Which of the crystals of two elements has the wanted band gap?

Our aim was to find a candidate among 10 crystals of two elements with a band gap within 0.3 eV of 2.3 eV. The calculations were done one crystal at a time in the unnamed plane-wave code with HSEsol. All crystal structures come from an earlier relaxation with PBEsol.

Here is the mean atomic mass of each candidate, which is known before the search starts.

```
candidate,mean atomic mass (u)
Au2Sn (I4/mcm),170.9
Y4Se3 (R-3m),84.6
TiO2 (Pbca),26.6
CaF2 (P4/mmm),26.0
Li2F3 (R-3c),14.2
RhSb3 (Im-3),117.0
GaP (zinc blende),50.3
PrO2 (fluorite),57.6
Ge3N4 (I-43d),39.1
Al2O3 (C2/m),20.4
```

To pick candidates, we used a trend from earlier results for crystals of two elements. There, a higher mean atomic mass mostly comes with a smaller band gap. For Ge3N4, our first candidate, we get a band gap of 3.3 eV. Since this is too high, the next candidate should have a higher mean atomic mass. We chose PrO2 (57.6 u) and got 0.0 eV. A straight line through the last two results puts the target at a mean atomic mass of about 44.7 u. Of the candidates left, GaP comes nearest (50.3 u), and it gives 2.2 eV. This crystal fits the target of 2.3 eV, and the search ends after three runs.